The question here is which biaxial strain in the (001) plane gives LiInCd2Se4 (I-42m) a strain normal to the plane of 4.08 %, to within 0.40 %. Calculations with r2SCAN, run in VASP, are used to answer it. The possible settings for a run are limited to -3, -1.5, +1.5 and +3 %, so the answer has to be found among these values.

A first calculation at −1.5 % returns 1.97 %. Because a crystal that is stretched in a plane usually gets thinner across it, a result that is too low tells us which side to search next. The protocol takes −3 % and obtains 3.87 %. The deviation from the target is now within the tolerance. The search therefore ends after two runs.